The question here is at which thickness of a film with (10-10) faces the ionisation energy of AlP (wurtzite) reaches 5.781 eV, within 0.005 eV. Calculations with LDA in CP2K are used to answer it. Only the settings 6.7, 10, 13.4 and 16.7 Å were available for the runs.

With 10 Å as the first setting, the result is 5.820 eV.

Since the value is too high and one run alone cannot show the direction, a second run follows at 16.7 Å, giving 5.783 eV. Since this result is close enough to the target of 5.781 eV, the search ends.